At which share of Zn replaced by Cd does the volume per atom of Mg2Zn3O5 (Cm) reach 14.01 Å³, within 0.10 Å³? Calculations with LDA in CP2K answer this. Values are available at 0, 33.3, 66.7 and 100 %. Other settings have no entries.

We start at 33.3 %. This gives 12.35 Å³. Too low. A single run gives no direction, so we try 0 %. The result is 11.61 Å³. The last step went the wrong way. The next run is at 66.7 %, on the other side. It gives 13.13 Å³.

Still short of the target. We continue in the same direction to 100 %, which gives 14.04 Å³. The target is met within the tolerance. The search ends after four runs. By interpolation between the runs, the value 14.01 Å³ lies at about 98.9 %.